Which of 12 crystals that contain zinc has a band gap of 2.13 eV, within 0.10 eV? We calculate the band gap with SCAN in GPAW 26.7.0, one candidate after another. For the structures, we rely on a prior relaxation with PBE.

We start from the known mean atomic mass of the candidates, listed below.

```
candidate,structure,mean atomic mass (u)
MgZn3O4,Pm,35.6
MgZn3S4,Amm2,43.6
LiZnFe2As2,P4mm,55.6
ZnCrAlFe,P4mm,50.1
ZnCd3Se4,P-43m,89.8
ZnCu,CsCl type,64.5
ZnIn2S4,spinel,60.5
ZnAl4CdO8,F-43m,29.6
ZnGeAsP,R3m,61.0
BaCaLi2Zn2,Amm2,53.7
MgZnO2,R3m,30.4
MgZn3Se2S2,P3m1,55.3
```

For crystals that contain zinc, earlier results link a higher mean atomic mass to a mostly smaller band gap, and the search relies on this link.

1. For the first candidate, ZnCd3Se4, the calculation yields 0.99 eV.
2. The result is too low. A lower mean atomic mass points to ZnCu, with 64.5 u, and the calculation gives 0.00 eV.
3. The result for ZnCu goes against the rule of thumb and away from the target, showing that the mean atomic mass does not settle the question alone. To bring the result up, we take a crystal with a lower mean atomic mass, namely MgZn3O4 at 35.6 u. Its result is 1.66 eV.
4. The value falls short of the target, so we move to ZnAl4CdO8, whose mean atomic mass of 29.6 u is lower. It gives 3.63 eV.
5. Drawing a straight line through the two latest results, we expect the target at a mean atomic mass of about 34.2 u. We take MgZnO2, at 30.4 u the closest left, and obtain 2.06 eV.

With this value within the tolerance, the search has found its crystal after five runs.